# Target minimum direct gap among films with (110) faces that contain oxygen

Task: find which of 11 films with (110) faces that contain oxygen has a minimum direct gap of 3.8 eV, within 0.1 eV. The minimum direct gap is calculated for one candidate at a time with PBE in GPAW.

Earlier calculations give the mean nearest-neighbour distance of each candidate:

```
candidate	crystal structure	film	mean nearest-neighbour distance (Å)
HfSiO4(110)	F-43m	5.9 Å	1.7015
NbNO(110)	I4_1md	9.7 Å	1.8884
Ba2YTaO6(110)	Fm-3m	9.0 Å	2.1644
BiVO4(110)	I4_1/amd	10.5 Å	1.8174
SiO2(110)	I-4	18.8 Å	1.6215
MgZnO2(110)	P4/mmm	8.6 Å	2.1321
Pb2ClOF(110)	Cmme	8.0 Å	2.4001
CdO(110)	zinc blende	9.1 Å	2.1621
Ge6P2N4O3(110)	–	9 Å, P at the surface	1.8606
Mg2As2O7(110)	C2/m	5.2 Å	1.7723
Al2O3(110)	C2/m	11.4 Å	1.7806
```

For films with (110) faces that contain oxygen, the minimum direct gap is mostly smaller where the mean nearest-neighbour distance is larger, according to earlier results. The next candidate is chosen on this basis.

1. Run 1: Ba2YTaO6(110), giving 2.2 eV.
2. Next, with a smaller mean nearest-neighbour distance: Ge6P2N4O3(110) (1.8606 Å), giving 0.6 eV.
3. Against the rule of thumb, Ge6P2N4O3(110) moved the result away from the target. Mean nearest-neighbour distance alone does not decide, and the search goes on. Next, with a smaller mean nearest-neighbour distance: SiO2(110) (1.6215 Å), giving 3.8 eV.

This crystal is the match, found after three runs.